Goal for GePbP2 (P3m1): find the biaxial strain in the (0001) plane that gives a mean nearest-neighbour distance of 2.383 Å, to within 0.001 Å. Runs are done in GPAW at the r2SCAN+D3(BJ) level. Calculations are limited to -3.6, -2.4, -1.2 and 0 %.

At 0 % the result is 2.410 Å. Stretching a crystal usually moves its atoms apart. With the value too high, that points to -2.4 % as the next setting. Result: 2.391 Å.

A straight line through the last two runs reaches the target at about -3.4 %. The nearest available setting is -3.6 %, which gives 2.383 Å. That is within the tolerance of the target, so the search stops here.